Using PBE in CP2K, we search for the biaxial strain in its plane that gives PtS2 (single layer) an electron affinity of 4.631 eV, within a tolerance of 0.010 eV. Keep in mind that the runs are limited to 0, +1, +2 and +4 %.

We start at 0 % and get 4.591 eV.

We started at the edge of the range and landed too low. From here the search can only go one way, so we try +1 %. This gives 4.634 eV.

That meets the target, so we stop after two runs.